The aim here is to find the pressure at which the band gap of AlB7N8 (P-6m2) reaches 2.404 eV, to within 0.050 eV. This was done with calculations using optB88-vdW in SIESTA. Prior to the calculations reported here, each structure was relaxed with PBE+D3(BJ). Only a fixed set of settings was available for the calculations, namely 0, 1.5, 3 and 6 GPa, so the answer has to be one of these.

I started at 6 GPa, which gives 1.813 eV. The first run used the setting at one end of the available range, and the value it gave was too low. This meant that only the settings on one side of it were left to try, so the next run used 1.5 GPa, which gave 2.300 eV. A linear estimate from the last two runs puts the target at roughly 0.5 GPa, so the next run was at 0 GPa, the closest setting available. It gives 2.560 eV. No setting gave a result within the tolerance. The target of 2.404 eV lies between the results for 0 GPa and 1.5 GPa, which are neighbouring settings, but neither is close enough. The nearer of the two is 1.5 GPa, with 2.300 eV, and a straight line between the two results reaches the target at about 0.9 GPa.